**Search for a given band gap in crystals of space group C2/c that contain oxygen**

Which of 14 crystals of space group C2/c that contain oxygen reaches a band gap of 6.44 eV, within 0.20 eV? HSE06@PBE calculations in GPAW 26.7.0 test one candidate at a time. The structures were relaxed beforehand with PBE, a different method.

Already known for all candidates is the mean atomic mass:

| candidate | mean atomic mass (u) |
|---|---|
| Li2ZrO3 | 26 |
| KBiO2 | 70 |
| AgAuAs2O6 | 55 |
| SnO2 | 50 |
| SbPO5 | 33 |
| SbAsO5 | 40 |
| ZnP2O6 | 25 |
| Nb2O5 | 38 |
| CaGa4O7 | 36 |
| Si2SnO6 | 30 |
| GeO2 | 35 |
| CO2 | 15 |
| SiO2 | 20 |
| ZnH2SeO5 | 25 |

For crystals of space group C2/c that contain oxygen, earlier results suggest that the band gap is mostly smaller where the mean atomic mass is higher, so the choice follows the mean atomic mass.

First up is SbAsO5, at 3.50 eV. Since the result falls short of the target, the next candidate is chosen with a lower mean atomic mass. This is SiO2, with a mean atomic mass of 20 u, and its calculation yields 7.42 eV. The result is too high. Next comes Si2SnO6, whose mean atomic mass is higher (30 u). It gives 4.85 eV. To go up, the next choice is ZnP2O6, whose mean atomic mass of 25 u is lower. It gives 6.56 eV. That matches the target of 6.44 eV, so this is the crystal sought, found after four runs.